The aim is the biaxial strain in the (001) plane at which Ti4H5 (P-42m) has a strain normal to the plane of −2.0 %, within 0.4 %. Runs with PBE in CP2K 2026.2 are used to find it. Runs are available only at -3, -1.5, +1.5 and +3 %.

The run at −1.5 % comes first and gives 1.7 %.
So far the value was too high. The next setting, +1.5 %, lies on the side indicated by the fact that a crystal that is stretched in a plane usually gets thinner across it. Its result was −1.8 %.
This meets the target of −2.0 % within the tolerance, and the search stops after two runs.